This search asks which of 9 crystals that contain germanium reaches a mean nearest-neighbour distance of 2.4005 Å, within 0.0200 Å. We use r2SCAN in GPAW 26.7.0 and calculate one candidate at a time. For each candidate we already know the mean atomic mass, as the following table shows.

| candidate | structure | mean atomic mass (u) |
|---|---|---|
| Pd2Pt2Si3Ge | Pm | 95 |
| Zn3Ni3Ge2 | Pmm2 | 65 |
| Ga5GeSn2 | P3m1 | 82 |
| GeSnPb2 | P-4m2 | 151 |
| Ge2PbTe3 | Immm | 123 |
| WMoSi3Ge | Amm2 | 73 |
| SiGe | P6_3mc | 50 |
| TiGeO4 | I-4m2 | 31 |
| Cu2GeSe3 | Cc | 73 |

A useful guide here comes from earlier results for crystals that contain germanium. In these, a higher mean atomic mass is mostly found together with a larger mean nearest-neighbour distance, and we chose candidates accordingly.

First we calculate Ge2PbTe3, which gives 2.9971 Å. That lies above the target, so we move to Zn3Ni3Ge2, which has a lower mean atomic mass of 65 u. The calculation gives 2.4923 Å. If the result changes linearly with the mean atomic mass through the last two points, the target lies at about 54 u. We therefore take SiGe, whose mean atomic mass of 50 u is the closest left, and get 2.3989 Å. With this result the crystal meets the requirement, and the search stops.